Calculations (PBEsol, VASP) are used to find at which biaxial strain in the (0001) plane the strain normal to the plane of ScAlGaInO6 (R3) equals -2.63 %, to within 0.30 %. The available settings are limited to -3, -1.5, +1.5 and +3 %.

At -3 %, 2.67 % is obtained. The value so far is too high. Since a crystal that is stretched in a plane usually gets thinner across it, the next setting was taken on the side this indicates: -1.5 %, which gave 1.32 %.

The last two runs, joined by a straight line, put the target near +2.9 %. At +3 %, the nearest available setting, -2.46 % is obtained. This meets the target of -2.63 % within the tolerance. No further runs were made.